Calculations with mBJ in VASP are used to find which of 9 crystals of space group Fm-3m has a minimum direct gap of 3.570 eV. Candidates are taken one by one, and a deviation of up to 0.040 eV is accepted. The structures were relaxed with a different method, r2SCAN, before these calculations. The mean atomic mass of every candidate is known beforehand:

```
candidate   mean atomic mass (u)
ZrTiPb2O6                  64.95
Ca3WO6                     40.01
K2AgSbCl6                  52.05
Cs3Bi                     151.93
ZrHfPb2O6                  78.01
K2LiSbCl6                  41.96
Rb2AgBiCl6                 70.05
Sr3WO6                     54.27
Ba3WO6                     69.18
```

Among crystals of space group Fm-3m, a higher mean atomic mass mostly goes with a smaller minimum direct gap, according to earlier results. The search uses this as a guide.

First comes Ca3WO6, with a minimum direct gap of 3.969 eV. The value lies above the target, so the next candidate needs a higher mean atomic mass. Sr3WO6, with 54.27 u, gives 4.010 eV. This is against the rule of thumb: Sr3WO6 lies further from the target. Other factors besides the mean atomic mass matter. The search continues. Since the value is too high, Ba3WO6 is chosen next for its higher mean atomic mass, 69.18 u. It gives 3.800 eV. The last two results, on a straight line, point to a mean atomic mass of about 85.51 u. Among those left, ZrHfPb2O6 is closest with 78.01 u. Its result is 3.565 eV. ZrHfPb2O6 meets the target with 3.565 eV, after four runs.